Among 13 crystals of two elements, one with a density of 7.97 g/cm³, within 0.30 g/cm³, is sought. Candidates are calculated one at a time with r2SCAN in VASP 6.6.1. Already known for all candidates is the mean atomic mass:

| candidate | structure | mean atomic mass (u) |
|---|---|---|
| In3Au | Fm-3m | 135 |
| AlNi | P2_13 | 43 |
| NiTe2 | Pa-3 | 105 |
| GeSn | Amm2 | 96 |
| Au2Sn | I4/mmm | 171 |
| ZrSi | Cmmm | 60 |
| SnPb3 | P-4m2 | 185 |
| HfTe | WC type | 153 |
| SbAs | R3m | 98 |
| TiZn2 | P6_3/mmc | 60 |
| Si3Ge | Imm2 | 39 |
| Hf3O | R-3c | 138 |
| TaPt | CsCl type | 188 |

In earlier results for crystals of two elements, the density is mostly higher where the mean atomic mass is higher. Candidates are chosen accordingly.

1. The search starts with AlNi, whose density comes out as 5.94 g/cm³.
2. This is too low, so a crystal with a higher mean atomic mass comes next: ZrSi, with 60 u. It gives 5.42 g/cm³.
3. The result for ZrSi goes the wrong way, showing that mean atomic mass is not all that counts. The search continues. Since the value is too low, the search moves to a higher mean atomic mass: SbAs (98 u), giving 6.17 g/cm³.
4. Too low. Next is In3Au, whose mean atomic mass is higher at 135 u, giving 9.49 g/cm³.
5. A straight line through the last two points calls for a mean atomic mass of about 118 u. NiTe2, whose mean atomic mass is 105 u, comes nearest and gives 7.96 g/cm³.

With the result inside the tolerance of the target, this crystal is the one sought. The search took five runs.